Using MEAM in LAMMPS 22 Jul 2025, we search for the pressure that brings the lattice parameter b of Al2CoNi (P2_1) to 4.422 Å, accepting any result within 0.003 Å. Only the settings 0, 3, 6 and 9 GPa are available for runs.

The first run, at 3 GPa, gives 4.466 Å. Our current value was too high. Physics helps here: pressure usually shortens the lattice parameters. That fixes the side of the next setting, 9 GPa, and the run there gave 4.421 Å. The value is within the tolerance, and we stopped the search at this point, after two runs in total. An interpolation between the runs puts the exact value of 4.422 Å at about 8.87 GPa.